We look for the pressure that brings the maximum zone-centre phonon frequency without LO shift of Si3Ge3Sn2 (P3m1) to 441 cm⁻¹, with a tolerance of 3 cm⁻¹, using PBEsol calculations in GPAW. The set of available settings is limited to 0, 2, 4 and 8 GPa.

We start at 0 GPa, which gives 401 cm⁻¹. At the extreme setting the value is too low. With no setting further out to try, the search has to continue on the opposite side, and 4 GPa is the next candidate. Its result is 432 cm⁻¹. Not far enough yet, so the next run goes further, to 8 GPa. The result is 449 cm⁻¹. No available setting meets the target. The results for the neighbouring settings 4 GPa and 8 GPa bracket 441 cm⁻¹, yet both lie outside the tolerance. The best we can do is 8 GPa, which gives 449 cm⁻¹, and linear interpolation puts the target at roughly 6.1 GPa.

The runs discussed so far are summarised below, in the order in which they were performed.

| pressure (GPa) | max. phonon at Γ, no LO shift (cm⁻¹) |
|---|---|
| 0 | 401 |
| 4 | 432 |
| 8 | 449 |